We seek a crystal among 11 crystals of four elements with a band gap of 3.9 eV, within 0.1 eV. The band gap is computed for one candidate at a time. The calculations use HSE03 in VASP. The geometry of each crystal was first relaxed with PBE. We already know the mean atomic mass of every candidate. The table lists these values.

```
candidate   structure  mean atomic mass (u)
Cs2GePbBr6     P4/mmm                   103
CsPbBrCl2      P4/mmm                    98
BaCaTi2O6      P4/mmm                    37
Cs2LiInCl6      Fm-3m                    60
NaLiTa2O6          R3                    49
Zn2GeSnN4          Pc                    47
Y2HfGeO7           Cm                    49
AlInSbAs         Pmm2                    85
ScAl2Ga3N6       P3m1                    33
Al2In3As4P         Cm                    73
ZnSnAsP            Cc                    72
```

Earlier results for crystals of four elements show a pattern. Those with a higher mean atomic mass mostly have a smaller band gap. This guides the choice. The search begins with Y2HfGeO7. It gives 5.6 eV. The result lies above the target. So we move to a higher mean atomic mass. Al2In3As4P, with 73 u, gives 1.1 eV. Draw a straight line through the last two points. It meets the target near a mean atomic mass of 58 u. Cs2LiInCl6 is closest, at 60 u, and yields 3.9 eV. This crystal fits. The search is complete after three runs.